Finding the biaxial strain in the (001) plane that gives SrCoO3 (cubic perovskite) the wanted mean nearest-neighbour distance

The aim here is to find the biaxial strain in the (001) plane at which the mean nearest-neighbour distance of SrCoO3 (cubic perovskite) reaches 2.022 Å, within 0.002 Å. The calculations use PBEsol in VASP. Calculations were possible only at -3, -2, -1 and 0 %.

We start at -1 %, which gives 2.033 Å.

The value so far is too high. Since stretching a crystal usually moves its atoms apart, the next setting should lie on the side that corrects this, so we try -2 %, which gives 2.021 Å. With this result inside the tolerance, we can stop the search.